For SrNbO3 (cubic perovskite), the biaxial strain in the (001) plane is varied until the volume per atom is within 0.050 Å³ of 12.669 Å³. The runs use PBEsol in CP2K 2026.2. The available settings are limited to -2.4, -1.2, 0, +1.2 and +2.4 %.

A first run at 0 % yields 13.144 Å³.

So far the result is too high. It is known that stretching a crystal usually gives it more volume. This points to −1.2 % as the next setting, and it gives 12.923 Å³.

The linear estimate from the last two runs is about −2.6 %. The closest setting that can be run is −2.4 %, and it gives 12.701 Å³.

The result lies close enough to the target of 12.669 Å³, so no further run is needed.